## Screening films with (010) faces that contain nickel by net spin moment per atom

The search asks which of 11 films with (010) faces that contain nickel has a net spin moment per atom of 2.063 μB, within 0.080 μB. The net spin moment per atom is calculated with PBE in GPAW 26.7.0, one candidate at a time.

Earlier calculations supply the density of states near the Fermi level of the candidates, and the table below gathers these values.

| candidate | crystal structure | film | DOS within 0.2 eV of the Fermi level (states/eV per atom) |
|---|---|---|---|
| Fe3CoNi2(010) | C2/m | 3.6 Å | 1.377 |
| TiNi4Si2Ge(010) | – | 12 Å, Ti at the surface | 0.656 |
| MnNiP(010) | Pnma | 6.9 Å | 0.810 |
| Fe3Co2Ni(010) | Cmmm | 5.8 Å | 1.071 |
| CoNi2Ge3(010) | – | 10 Å, Co at the surface | 0.565 |
| Al3CoNi2(010) | Cmmm | 6.1 Å | 0.496 |
| TaNi2Pd2Si2Ge(010) | – | 12 Å, Ta at the surface | 0.587 |
| FeNi(010) | P4/mmm | 5.4 Å | 1.210 |
| CoNiB(010) | Ima2 | 7.5 Å | 0.966 |
| FeNiB2(010) | Amm2 | 8.8 Å | 0.525 |
| La2Ni2SiC3(010) | – | 9 Å, Si at the surface | 0.585 |

Since earlier results for films with (010) faces that contain nickel show that those with a higher density of states near the Fermi level mostly also have a larger net spin moment per atom, the density of states near the Fermi level served as a guide in choosing the next candidate.

1. Calculating La2Ni2SiC3(010) first yields a net spin moment per atom of 0.066 μB.
2. That result is too low, so the next candidate is a crystal with a higher density of states near the Fermi level: Fe3CoNi2(010), whose density of states near the Fermi level is 1.377 states/eV per atom. It gives 1.985 μB.

That result matches the target of 2.063 μB, so this crystal is the one that was sought.